Which of the crystals of four elements has the wanted band gap

Here we search 10 crystals of four elements for a band gap of 3.73 eV, allowing 0.20 eV. The calculations use HSE06 in the unnamed plane-wave code and treat one candidate at a time. We take the crystal structures as relaxed earlier with r2SCAN. The table below lists the mean atomic mass of each candidate, which is already known.

| candidate | mean atomic mass (u) |
|---|---|
| TiNbWSi6 (P2) | 54.79 |
| Zn5Hg2Te6Se (Imm2) | 112.33 |
| TiNb4CN4 (P3m1) | 48.75 |
| TaWCN (P-6m2) | 97.70 |
| ZrHfTi2O8 (Cm) | 41.12 |
| Zn2GeSnAs4 (I-4) | 77.72 |
| SrTi2PbO6 (Amm2) | 48.65 |
| SrCaZr2O6 (P4/mmm) | 40.61 |
| TaNbAs2O10 (Pm) | 41.69 |
| Y2ScCu3O6 (C2/m) | 42.45 |

For crystals of four elements, earlier results suggest a simple trend: the mean atomic mass and the band gap tend to move in opposite directions, so a higher mean atomic mass mostly means a smaller band gap. We let this trend guide the search.

We start the search with TiNbWSi6 and obtain 0.00 eV. That lies below the target, so we look for a lower mean atomic mass. The choice is SrCaZr2O6, whose mean atomic mass is 40.61 u, and the result is 4.87 eV. A linear estimate gives a mean atomic mass of about 43.93 u. Among the remaining candidates, Y2ScCu3O6 comes closest at 42.45 u. It gives 3.77 eV. This crystal is the one we were looking for, so the search ends here.